# Matching a required density within crystals of the CsCl type that contain nickel

I am looking for a crystal among 12 crystals of the CsCl type that contain nickel whose density is 5.8 g/cm³, give or take 0.2 g/cm³. Each candidate is calculated separately with PBE in CP2K. I start from the mean atomic mass, which is available for all candidates:

```
candidate,mean atomic mass (u)
NiRu,79.88
ZnNi,62.04
GaNi,64.21
NiHg,129.64
AlNi,42.84
NiGe,65.66
ZrNi,74.96
TiNi,53.28
MgNi,41.50
NiSi,43.39
FeNi,57.27
LiNi,32.82
```

For crystals of the CsCl type that contain nickel, earlier results link a higher mean atomic mass to a higher density in most cases. That guided which candidate I took.

Starting with NiRu, I obtain a density of 10.6 g/cm³.

Since the result is above the target, I picked a crystal with a lower mean atomic mass: LiNi, at 32.82 u. It gives 4.9 g/cm³.

A straight line through the last two results puts the target at a mean atomic mass of about 40.25 u. Of the remaining candidates, MgNi comes nearest (41.50 u), and it gives 4.7 g/cm³.

This is against the rule of thumb: MgNi lies further from the target than before. Other factors besides mean atomic mass play a part, so I keep searching. Since the result is below the target, I picked a crystal with a higher mean atomic mass: FeNi, at 57.27 u. It gives 8.1 g/cm³.

Linear estimate from the last two results: a mean atomic mass of about 46.60 u. Nearest remaining candidate: NiSi, with 43.39 u. Result: 6.3 g/cm³.

From the last two runs, a straight line reaches the target at a mean atomic mass of about 39.53 u. I took AlNi (42.84 u), the nearest one left, and got 5.9 g/cm³.

This crystal meets the criterion, so I stopped after six runs.